Problem: at which biaxial strain in its plane does the band gap of AlB3P2N2 (single layer) reach 1.78 eV, within 0.05 eV? Calculations with PBEsol in GPAW answer this. Results can be obtained for -3, -1.5, 0, +1.5 and +3 %, and for no other settings.

Run one is made at 0 % and gives 1.55 eV. One run cannot tell which way raises the value, so the next is at +3 %. It gives 1.95 eV.

Drawing a straight line through the last two results puts the target at about +1.7 %, so +1.5 % is run next and gives 1.77 eV. The run at +1.5 % gives 1.77 eV and so meets the target. The search needed three runs.